## Selecting from crystals that contain gallium by effective electron mass

Target: an effective electron mass of 0.299 mₑ ± 0.020 mₑ, sought among 15 crystals that contain gallium. Each candidate is a separate PBE calculation in Quantum ESPRESSO 7.5. For each candidate, the minimum direct gap is already known from earlier calculations and is given here.

| candidate | minimum direct gap (eV) |
|---|---|
| GaAl3N4 (P-43m) | 3.325 |
| Ga6AsP5 (C2) | 1.316 |
| LiGaF4 (R-3m) | 4.729 |
| Al2GaIn4P7 (R3m) | 0.729 |
| GaInHgTe4 (I-4) | 0.585 |
| ScAl2Ga4InN8 (I-4m2) | 1.686 |
| Y4GaN5 (R-3m) | 1.156 |
| BaLaGaO4 (I4mm) | 3.236 |
| AlGa4As4P (Cm) | 0.719 |
| AlGa5N6 (R3) | 2.099 |
| GaBO3 (R-3c) | 3.825 |
| ScAl3Ga2N6 (Cm) | 3.111 |
| AlGaAg2O4 (P-6m2) | 1.899 |
| Al7GaN8 (P3m1) | 3.366 |
| Ga2CdTe4 (I-4) | 1.049 |

The choice was guided by earlier results for crystals that contain gallium: where the minimum direct gap is larger, the effective electron mass is mostly larger as well.

GaInHgTe4 is calculated first and gives 0.076 mₑ. The value is below the target, so AlGa5N6 is chosen for its larger minimum direct gap of 2.099 eV. Its result is 0.187 mₑ. Taking the last two results as points on a straight line places the target at a minimum direct gap near 3.627 eV. With 3.825 eV, GaBO3 is the nearest remaining candidate. It gives 0.541 mₑ. On a linear estimate the target corresponds to a minimum direct gap of about 2.645 eV. Among those left, ScAl3Ga2N6 lies closest with 3.111 eV. Its result is 0.290 mₑ. The result lies within the tolerance, which makes this the crystal being looked for.